To find which of 12 crystals of three elements came to a mean nearest-neighbour distance of 2.596 Å, within 0.040 Å, candidates were calculated singly in UPET with PET-OMat-S.

The candidates are listed below with their known mean atomic mass.

```
candidate              mean atomic mass (u)
Gd3RuO7 (Cmcm)                           62
LiCeBi (half-Heusler)                   119
AlCu2Mo3 (P4/mmm)                        74
Au2SiP2 (Cmcm)                           97
NbMnFe4 (P-6m2)                          62
Ga6CuIr (P-6m2)                          84
AlGaO3 (R-3c)                            29
AlIn6Sb7 (R3)                           112
VAl3O6 (R3)                              23
Ru2SiGe (Pmn2_1)                         76
HfV3O8 (Immm)                            38
Si4SnC (Cm)                              41
```

For crystals of three elements, earlier results indicated that the mean nearest-neighbour distance was mostly larger where the mean atomic mass was higher. This rule guided the search. The calculation for Si4SnC, the starting candidate, gave 2.134 Å. Since the value fell short of the target, the next candidate was Ga6CuIr, with a higher mean atomic mass of 84 u. Its result was 2.577 Å. As this crystal met the target of 2.596 Å, it was taken as the result of the search.